Question: which biaxial strain in the (0001) plane brings the minimum direct gap of ScInCu2O4 (P-3m1) to 1.65 eV, within 0.01 eV? We use r2SCAN calculations in VASP 6.6.1 to find out. Only the settings -3, -1.5, 0, +1.5 and +3 % can be used for the runs.

The first run is at +3 %. It gives 1.39 eV. The first run used the setting at one end of the range, and its value is too low. Only settings on one side are left. The next run uses +1.5 %. It gives 1.48 eV. A straight line through the last two runs reaches the target at about -1.3 %. The nearest available setting is -1.5 %. It gives 1.61 eV. From the last two runs, a straight line points to about -2.4 %. We use -3 %, the nearest available setting. The result is 1.65 eV. The result at -3 % is 1.65 eV. This is close enough to 1.65 eV, so we stop here.